Locating a target maximum zone-centre phonon frequency without LO shift within crystals of three elements

The question is which of 10 crystals of three elements has a maximum zone-centre phonon frequency without LO shift equal to 285.5 cm⁻¹ to within 20.0 cm⁻¹. Candidates are calculated one after another with HSE06, using the unnamed plane-wave code. The volume per atom of each candidate, known from earlier calculations, is listed below.

| candidate | structure | volume per atom (Å³) |
|---|---|---|
| Mg3CdTe4 | P-43m | 34.1 |
| Nb4Se3S | P-6m2 | 17.0 |
| ScTaO4 | Cmc2_1 | 12.7 |
| Zr2N2O | I4/mmm | 17.6 |
| InCuSe2 | R-3m | 20.4 |
| ScGaO3 | R-3c | 10.3 |
| ScHfAl | P4/nmm | 22.2 |
| Bi2SO2 | Pnnm | 17.9 |
| HfVF6 | Fm-3m | 17.0 |
| As2SeO2 | I4/mmm | 14.0 |

Selection rule, valid for crystals of three elements: a larger volume per atom mostly indicates a lower maximum zone-centre phonon frequency without LO shift, according to earlier results. Run 1, ScGaO3: 717.6 cm⁻¹. Above target. Selecting a larger volume per atom: ScHfAl, volume per atom 22.2 Å³, result 277.3 cm⁻¹. The result agrees with the target of 285.5 cm⁻¹ within the tolerance. This crystal is therefore the one sought, found after two runs.